Target: a Fermi velocity of 2.412 ×10⁵ m/s for LuSnPBr (R3m), with a tolerance of 0.005 ×10⁵ m/s. We vary the strain along [0001] under uniaxial stress and calculate each case with LDA in VASP. The crystal structures were relaxed beforehand with rVV10, a different method from the one used here. The settings we can actually compute are -1.5, -0.75, 0, +0.75 and +1.5 %, and no others.

The first calculation is at 0 %, and it gives 2.386 ×10⁵ m/s. Too low, and with a single point the direction is unclear. A second run at -0.75 % gives 2.412 ×10⁵ m/s. This is close enough to 2.412 ×10⁵ m/s, within the tolerance. The search ends after two runs.